The target is a minimum direct gap of 1.132 eV for Ba2PCl (R-3m), within 0.006 eV, and the setting to find is the biaxial strain in the (10-10) plane. The runs used revTPSS in VASP. The crystal structures had been relaxed with PBEsol before these calculations. The available settings for runs are -1.5, 0, +1.5 and +3 %, and no others.

The first run, at 0 %, gives 1.113 eV. The value lies below the target. To learn which way to go, a second run was made at -1.5 %, giving 0.992 eV.

The last step increased the distance to the target. At +3 %, on the other side, the result is 1.146 eV. With the target between the results at 0 % and +3 %, the next setting is +1.5 %, giving 1.132 eV. This lies within the tolerance of the target, which ends the search.